Setting strain along [001] under uniaxial stress to obtain a target band gap for ZnCd3Te2Se2 (Amm2)

Runs with r2SCAN in GPAW were made to find the strain along [001] under uniaxial stress at which ZnCd3Te2Se2 (Amm2) had a band gap of 0.949 eV, within 0.004 eV. Runs were possible only at the following settings: -3.6, -2.4, -1.2 and 0 %.

A first calculation was made at 0 %. The result was 0.917 eV.

A value that was too low came from the first run, which had used the setting at the end of the range. The search therefore continued with -2.4 % on the only side left, and this run gave 0.974 eV.

Following a straight line through the last two points, the target was expected at about -1.3 %. The next run, at -1.2 %, gave 0.947 eV.

This value was accepted as within the tolerance, which ended the search.